### Which pressure sets the lattice parameter c of Ge3Sn4 (C2/m) to a given value

Calculations with PBE in VASP were used to find the pressure at which the lattice parameter c of Ge3Sn4 (C2/m) is 6.6644 Å, within 0.0060 Å. The setting can only take the values 0, 4, 6 and 8 GPa.

I began at 4 GPa and got 6.7149 Å. The value so far is too high. Since pressure usually shortens the lattice parameters, the next setting to try is 8 GPa, which gives 6.6469 Å. Between 4 GPa and 8 GPa the value crosses the target, so 6 GPa comes next. It gives 6.6788 Å. The search ends without a setting inside the tolerance. 6.6644 Å lies between the results of the neighbouring settings 6 GPa and 8 GPa. Of the two, 6 GPa is closer, with 6.6788 Å. Drawing a straight line between both results gives about 6.9 GPa at the target.

The full list of runs, in order of execution:

| pressure (GPa) | c (Å) |
|---|---|
| 4 | 6.7149 |
| 8 | 6.6469 |
| 6 | 6.6788 |